Which of 13 crystals of space group Pmm2 has a density of 8.17 g/cm³, within 0.20 g/cm³? The density is calculated for one candidate at a time, with PBE in the unnamed code. The table lists the candidates with their known mean atomic mass.

\begin{tabular}{lr}
\hline
candidate & mean atomic mass (u) \\
\hline
In2NiCuAg4 & 98 \\
MnFe2Ni7Pt2 & 81 \\
Li3Ag3Sn2 & 73 \\
Zn3Ga2Ag3 & 82 \\
AlAg6Sn & 99 \\
Zr2HfVO8 & 45 \\
CuAuPtRu & 139 \\
MnNi2Pt & 92 \\
WSnO5 & 55 \\
NbSnPb2O6 & 72 \\
TaWMo2N4 & 77 \\
Ti3NiSi4 & 39 \\
In4Ni6AuPd & 93 \\
\hline
\end{tabular}

The search was guided by earlier results for crystals of space group Pmm2. In these, the density is mostly higher where the mean atomic mass is higher. First, In4Ni6AuPd is tried. It gives a density of 9.09 g/cm³. This exceeds the target. Zn3Ga2Ag3 is chosen next, since its mean atomic mass of 82 u is lower. The result is 8.17 g/cm³. This crystal is the one sought. The search needed two runs in total.